## How the thickness of a film with (10-10) faces sets the surface energy of TiNbAlC (P-3m1)

Here we want to know what thickness of a film with (10-10) faces brings the surface energy of TiNbAlC (P-3m1) to 2.787 J/m², within a tolerance of 0.010 J/m². Each step is a calculation with PBEsol using VASP. You cannot pick any value you like here. Runs are possible at 5.3, 8, 10.6 and 13.3 Å, and at no other settings.

The first calculation, at 13.3 Å, gives 2.987 J/m². Because we started at an extreme setting and the result was too high, there is only one direction left to go. Next comes 10.6 Å, which gives 2.985 J/m². Right direction, not far enough. So the next setting is 5.3 Å, and the result is 2.790 J/m². Since this lies within the tolerance, no further runs are needed.